Among 9 crystals that contain zirconium, one with a longitudinal speed of sound of 7.1 km/s, within 0.1 km/s, is sought. Calculations with r2SCAN in the unnamed plane-wave code are run one candidate at a time.

The mean nearest-neighbour distance of every candidate is known from earlier calculations. We list them below.

| candidate | structure | mean nearest-neighbour distance (Å) |
|---|---|---|
| ZrCo2 | cubic Laves | 2.56 |
| ZrB2 | P6/mmm | 2.07 |
| Zr3HfN4 | Cmmm | 2.27 |
| ZrVN | P4/nmm | 2.11 |
| ZrAg | P4/mmm | 3.01 |
| ZrHfC2 | P4/mmm | 2.34 |
| Zr2Ti2CuAg | P4mm | 2.80 |
| ZrTaC2 | R-3m | 2.27 |
| Zr2N2O | I4/mmm | 2.04 |

We choose candidates using a trend in earlier results for crystals that contain zirconium. In these, the longitudinal speed of sound is mostly lower when the mean nearest-neighbour distance is larger.

1. We start with ZrVN, which gives 7.9 km/s.
2. This is too high, so the next candidate has a larger mean nearest-neighbour distance: Zr3HfN4, with 2.27 Å. It gives 7.4 km/s.
3. A linear estimate from the last two results gives a mean nearest-neighbour distance of about 2.37 Å. The closest remaining candidate is ZrHfC2, at 2.34 Å. It gives 7.1 km/s.

This crystal is the one we looked for. The search ends here.